The question addressed here is at which biaxial strain in the (11-20) plane the density of Sn (P6_3/mmc) reaches 5.65 g/cm³, within 0.01 g/cm³. It is answered by PBEsol calculations in SIESTA. The available runs are restricted to -3, -2, -1 and 0 %, and no intermediate settings can be computed.

The first run, at 0 %, gives 5.57 g/cm³. The current value is too low. It is known that stretching a crystal usually lowers its density. The search therefore moves to -1 %, which yields 5.65 g/cm³. The target, 5.65 g/cm³, is thus reached within the tolerance after two runs.